### Search of sheets that contain vanadium for a given maximum atomic spin moment

This search looks for a crystal among 8 sheets that contain vanadium whose maximum atomic spin moment comes to 0.82 μB, to within 0.04 μB. Each is calculated in turn with LDA (VWN) in FLEUR. Structures were relaxed beforehand with PBE+D3(BJ). Density of states near the Fermi level of the candidates, from earlier calculations:

```
candidate	form	DOS within 0.2 eV of the Fermi level (states/eV per atom)
TiVS4	2 layers	0.60
HfVS4	2 layers	0.55
VSe2	4 layers	0.77
TaVTe4	2 layers	0.70
TiVTe4	single layer	0.70
HfVTe4	2 layers	0.58
VAsBr	2 layers	1.03
VTe2	turned 180°, Te over Te	0.84
```

Earlier results for sheets that contain vanadium show that a higher density of states near the Fermi level mostly comes with a smaller maximum atomic spin moment. This guides the choice of candidate. First candidate: VAsBr. Maximum atomic spin moment: 0.00 μB. This lies below the target. A crystal with a lower density of states near the Fermi level is tried next: VSe2, at 0.77 states/eV per atom. The result is 0.00 μB. The result is below target, so HfVS4, with a lower density of states near the Fermi level of 0.55 states/eV per atom, is next. It gives 0.83 μB. Target met. This crystal ends the search after three runs.